The aim is to find the biaxial strain in the (110) plane at which the strain normal to the plane of ZnS (zinc blende) reaches −1.65 %, within 0.20 %. Calculations with PBEsol in SIESTA are used to answer this. Only the settings -2, -1, +1 and +2 % were available for the runs.

Starting from +1 %, the first result is −0.84 %. At this point the result is too high. It is known that a crystal that is stretched in a plane usually gets thinner across it. This points the search toward +2 %, where the value is −1.70 %.

This meets the target of −1.65 % within the tolerance, so the search stops after two runs. Between the runs, the value would equal −1.65 % exactly at roughly +1.94 %, by interpolation.